Task: among 8 crystals that contain gadolinium, find one with a band gap of 2.91 eV ± 0.10 eV. Candidates are calculated one by one with PBEsol in the unnamed code.

For every candidate the mean atomic mass is known beforehand. It is given below.

```
candidate,structure,mean atomic mass (u)
GdMn,CsCl type,106.1
GdN,rock salt,85.6
Gd2O3,P-3m1,72.5
GdHO2,P2_1/m,47.6
GdAg2,I4/mmm,124.3
GdPd3,Pm-3m,119.1
GdN,Imm2,85.6
GdN,zinc blende,85.6
```

The selection was guided by earlier results for crystals that contain gadolinium, according to which those with a higher mean atomic mass mostly have a smaller band gap.

The first candidate is GdAg2. Its band gap comes out as 0.00 eV. Below target, hence a candidate with a lower mean atomic mass: Gd2O3 (mean atomic mass 72.5 u) gives 2.97 eV. This result meets the target of 2.91 eV, so the crystal sought has been found, after two runs.